Which of 11 crystals that contain gallium has an estimated Vickers hardness of 3.25 GPa, within 0.05 GPa, is determined with GFN1-xTB in tblite, the estimated Vickers hardness being calculated for one candidate at a time. For each candidate, the bulk modulus from earlier calculations is shown in the table.

| candidate | bulk modulus (GPa) |
|---|---|
| AlGa3InAs3P2 (Cm) | 64.72 |
| Ga5SbAs2P2 (R3m) | 60.69 |
| Ga7As2P5 (R3m) | 65.74 |
| Ga2In3P5 (Imm2) | 71.11 |
| Al5GaAs5P (Pmm2) | 66.17 |
| Al5GaAs3P3 (P3m1) | 67.37 |
| AlGaInAs3 (P1) | 40.12 |
| AlGa3SbAs3 (Cm) | 57.95 |
| Al3Ga4As7 (Cm) | 60.72 |
| Al4Ga2AsP5 (Cm) | 66.17 |
| Al2Ga2SbAsP2 (C2) | 67.56 |

Earlier results for crystals that contain gallium show that a higher bulk modulus mostly goes with a higher estimated Vickers hardness. This is used to guide the choice. The search starts with AlGa3InAs3P2, giving 4.65 GPa. The result exceeds the target, and a candidate with a lower bulk modulus is therefore chosen, namely AlGaInAs3 (40.12 GPa). It yields 3.23 GPa. The target is met by this crystal, so no further candidates are examined.